The task is to find, among 11 films that contain nitrogen, a crystal whose ionisation energy is 6.57 eV, to within 0.08 eV. Each candidate is calculated in turn with PBE in Quantum ESPRESSO. Each candidate's band gap has been calculated before, and the values are summarised below.

```
candidate         crystal structure                     film  band gap (eV)
BN(110)                 zinc blende                    6.4 Å           2.22
GaInAsN(11-20)                    –   7 Å, As at the surface           0.21
HfAlN2F(11-20)                P-6m2                    6.6 Å           0.24
Al3PN2(110)                  Cmc2_1                    5.0 Å           1.95
AlGaB2N4(11-20)                P3m1                    4.3 Å           1.56
Sc2AlInN4(11-20)               P3m1                    6.9 Å           1.54
Al3GaPN3(11-20)                P3m1                    8.2 Å           1.04
Al2PN(11-20)                    R3m                    8.7 Å           0.78
YScInN3(11-20)                 P3m1                    6.7 Å           0.91
ScAlInN3(001)                     –  13 Å, In at the surface           0.36
MgGeN2(100)                  Pna2_1                    8.3 Å           1.26
```

Among films that contain nitrogen, earlier results show a general pattern: where the band gap is larger, the ionisation energy is mostly higher as well. This helps guide the search. Our first choice is Sc2AlInN4(11-20), and its ionisation energy turns out to be 4.46 eV. As the value falls short of the target, a crystal with a larger band gap is chosen next. This is BN(110), at 2.22 eV, and the result is 6.52 eV. That is close enough to 6.57 eV, and the search ends with this crystal.